Which strain along [001] under uniaxial stress gives GaAs (zinc blende) a phonon-limited electron mobility at 300 K along the stress of 9864.87 cm²/(V s), within 30.00 cm²/(V s)? Runs with r2SCAN in VASP settle this. For the mobility, the bands were fitted to HSE06 in VASP, and the electron–phonon couplings come from a GGA in Quantum ESPRESSO. Calculations can only be run at the following settings: 0, +1.5, +3 and +4.5 %.

Starting at 0 %, the calculation gives 9324.05 cm²/(V s). Since the first run was already at an end of the range and came out too low, all remaining settings lie on one side. +3 % is next and gives 9672.67 cm²/(V s). Linearly, the target would lie at about +4.7 %. The closest setting available is +4.5 %. It gives 9876.53 cm²/(V s). That is close enough to the target, so we stop here.